This section seeks the biaxial strain in the (001) plane that brings the in-plane stress of KCu4S3 (P4/mmm) to 0.638 GPa, within 0.100 GPa. The calculations are done with PBEsol in the unnamed plane-wave code. Within this work, runs are possible at -2, -1, +1 and +2 % and at no other settings.

At -2 %, the first run yields -1.542 GPa. It is known that more stretching needs more tensile stress. With the present value too low, the next run therefore uses -1 %, which yields -0.746 GPa.

A straight line through the last two runs reaches the target at about +0.7 %. The nearest available setting is +1 %, and it gives 0.678 GPa. With this value inside the tolerance, the search is complete after three runs.